Calculations with PBE in VASP locate the biaxial strain in the (100) plane at which the minimum direct gap of Cd8Te6SeS (Pmm2) comes to 0.500 eV, accepting a deviation of 0.009 eV. We compute this quantity only at -1, -0.5, 0, +0.5 and +1 %.

The search begins at 0 %, which yields 0.457 eV. The value falls short of the target. Since one run does not reveal the direction, we calculate a second point at -1 % and obtain 0.541 eV. Drawing a straight line through the two latest results places the target at about -0.51 %. At the nearest setting, -0.5 %, we find 0.499 eV. With this value inside the tolerance around the target of 0.500 eV, the search concludes.

The following table collects every run in the order we carried it out.

| strain (%) | minimum direct gap (eV) |
|---|---|
| 0 | 0.457 |
| -1 | 0.541 |
| -0.5 | 0.499 |